# A target effective electron mass among sheets that contain fluorine

The task is to find which of 9 sheets that contain fluorine has an effective electron mass of 0.547 mₑ, within 0.020 mₑ. The effective electron mass is calculated for one candidate at a time, with PBEsol in VASP.

Earlier calculations provide the minimum direct gap for each of the candidates, which we collect in the table below.

```
candidate  minimum direct gap (eV)
SrBiO2F                        1.4
PH6CF                          4.5
PbBrF                          3.5
ZnCdF4                         3.9
SrBiS2F                        0.8
SrBiSe2F                       0.7
CdF2                           3.8
GePH6F                         4.5
SrBiTe2F                       0.9
```

Earlier results for sheets that contain fluorine show that those with a larger minimum direct gap mostly have a larger effective electron mass, and we use this to guide the choice of the next candidate.

Beginning with SrBiO2F, we find an effective electron mass of 0.204 mₑ. The value is too low. A larger minimum direct gap should help, so we take PbBrF, whose minimum direct gap is 3.5 eV, and obtain 0.416 mₑ. Since the result is below the target, we turn to a crystal with a larger minimum direct gap, namely PH6CF (4.5 eV). It gives 0.877 mₑ. A linear estimate based on the last two results gives a minimum direct gap of about 3.8 eV, and CdF2, with 3.8 eV, is closest among the remaining candidates. Its result is 0.549 mₑ. This crystal satisfies the target of 0.547 mₑ, which ends the search.